The question is which of 11 sheets that contain oxygen has an ionisation energy of 6.7 eV, within 0.1 eV. I calculate the ionisation energy for one candidate at a time with rev-vdW-DF2 in VASP 6.6.1. From earlier calculations I already have the mean nearest-neighbour distance for every candidate:

```
candidate	form	mean nearest-neighbour distance (Å)
Hg2MoO4	2 layers	1.92
NiO2	3 layers	1.88
SbAsO4	2 layers	1.77
CdPb3O4	single layer	2.30
HfSnO3	2 layers	2.10
TiGeO3	2 layers	1.93
WBr2O2	2 layers	2.09
PbSeO3	2 layers	1.86
WMoBr4O4	single layer	2.06
AgNO2	3 layers	1.48
PbO	5 layers	2.34
```

Guide for the search: among sheets that contain oxygen, earlier results show that a larger mean nearest-neighbour distance mostly comes with a lower ionisation energy.

1. I begin with CdPb3O4 and obtain an ionisation energy of 4.2 eV.
2. The value is below the target. I move to SbAsO4, whose mean nearest-neighbour distance is smaller (1.77 Å), and obtain 6.7 eV.

With this crystal the target is met, and I end the search after two runs.